We search for the strain along [0001] under uniaxial stress at which the maximum zone-centre phonon frequency without LO shift of AlSn (WC type) reaches 231 cm⁻¹ within 1 cm⁻¹, computing each run with PBE in VASP 6.6.1. Runs are possible only at -4.5, -3, -1.5 and 0 %, and the search therefore stays within this set.

The first run, at 0 %, gives 221 cm⁻¹.

The value from the first run is too low. That run used an extreme setting, so the search moves to the one side left open and tries -1.5 %. The result is 225 cm⁻¹.

The value moves toward the target but falls short, so we go further, to -3 %, and obtain 227 cm⁻¹.

Not far enough yet. The next run goes on to -4.5 % and returns 230 cm⁻¹.

The value falls within the tolerance. We stop the search.